Screening films that contain silicon for a given work function

This section searches 14 films that contain silicon for one with a work function of 4.13 eV within 0.05 eV. Each candidate's work function is calculated in turn with r2SCAN, using the unnamed plane-wave code.

The candidates and their mean nearest-neighbour distance, as obtained in earlier calculations, are tabulated below.

```
candidate,crystal structure,film,mean nearest-neighbour distance (Å)
Si3C(11-20),R3m,6.6 Å,1.975
Ti4PtSi2Ge(010),–,"7 Å, Pt at the surface",2.552
NiSi(001),Pmmn,14.0 Å,2.325
SiSn2Pb(11-20),R3m,6.7 Å,2.718
TiSi(010),Cmmm,8.4 Å,2.639
Ti2SiGe(010),C2/m,5.5 Å,2.631
Ti2SiC(010),Pmc2_1,9.4 Å,2.186
WMoSi3Ge(010),Amm2,9.2 Å,2.530
WMoSi2C4(11-20),P3m1,6.2 Å,1.873
YCu2Si2(100),I4/mmm,7.9 Å,2.459
ThCu2Si2(100),I4/mmm,8.2 Å,2.492
ZrTiSi2(010),Pmc2_1,5.1 Å,2.513
Th3Si2(101),P4/mbm,3.6 Å,2.775
ThSi2(110),I4_1/amd,4.3 Å,2.622
```

The choice is guided by earlier results for films that contain silicon, in which a larger mean nearest-neighbour distance usually accompanies a smaller work function.

First to be calculated is ThCu2Si2(100), with a work function of 4.06 eV.

The result lies below the target. The next choice, YCu2Si2(100), has a smaller mean nearest-neighbour distance of 2.459 Å and gives 4.18 eV.

The result is within tolerance of the target, which identifies this as the crystal sought.